The task is to find the biaxial strain in the (001) plane at which LaCo2B2 (I4/mmm) has a mean nearest-neighbour distance of 2.214 Å, allowing a deviation of 0.001 Å. To do so, we perform calculations with SevenNet-0 in SevenNet 0.13.0. The available settings are limited to -0.8, 0, +0.8 and +1.6 %, and the answer must be sought among these.

We begin at 0 % and obtain 2.206 Å. Our result is too low, and we use what is known to decide the next step. As stretching a crystal usually moves its atoms apart, the appropriate setting is +0.8 %. With it we obtain 2.213 Å. With this result the target is met within the tolerance. In total the search required two runs.